Which pressure gives LaAgO2 (P6_3/mmc) a lattice parameter c of 12.123 Å? We accept any result within 0.020 Å. To find out, we run BLYP calculations in the unnamed plane-wave code. Keep in mind that only a few settings are available. They are 0, 5, 10 and 20 GPa.

We begin at 5 GPa. The first run gives 12.388 Å. The current value is too high. Here the physics helps, since pressure usually shortens the lattice parameters. The next setting is therefore 20 GPa. It gives 12.113 Å.

This is within the tolerance. So the search stops here. Interpolating between our results gives a more precise estimate. The value 12.123 Å would be reached at roughly 19.45 GPa.